### Screening of crystals of space group R3m that contain selenium for a target band gap

Calculations with r2SCAN in VASP 6.6.1 are made, candidate by candidate, to find which of 12 crystals of space group R3m that contain selenium reaches a band gap of 0.37 eV within 0.07 eV. The calculations were performed on structures relaxed in advance with PBE. The table below lists the known mean atomic mass of each candidate.

```
candidate    mean atomic mass (u)
YbTlSeS                     122.1
Cd5Se2S3                     81.6
Mg3PbTe2Se2                  86.7
GeSn4Te4Se                  113.7
CdNiSe2                      82.3
CrAgSe2                      79.5
Zn7Se5S2                     65.5
Zn5Se2S3                     58.1
Zn2TeSe                      84.3
Cd5Te3Se2                   110.3
Cd4Te3Se                    113.9
Hg5Se2S3                    125.7
```

Among crystals of space group R3m that contain selenium, a higher mean atomic mass has mostly gone with a smaller band gap in earlier results. The choice of candidate is guided by this. A value of 0.00 eV is calculated for the first candidate, YbTlSeS. With the result too low, GeSn4Te4Se is calculated next, as its mean atomic mass of 113.7 u is lower. The value obtained is 0.40 eV. The target of 0.37 eV is met, so this is the crystal that was looked for.